Using Quantum ESPRESSO with PBE, several runs were made to find the share of B replaced by Al at which BN (zinc blende) has a maximum zone-centre vibration frequency of 1143 cm⁻¹, allowing a difference of 20 cm⁻¹. It should be kept in mind that runs are possible only at 0, 25, 50, 75 and 100 %.

The value at 50 %, the first setting tried, is 924 cm⁻¹.

This is too low, and one run alone does not show which way to go, so a second run is made at 0 %. It gives 1138 cm⁻¹.

The target of 1143 cm⁻¹ is reached at 0 %, where the value is 1138 cm⁻¹. This needed two runs.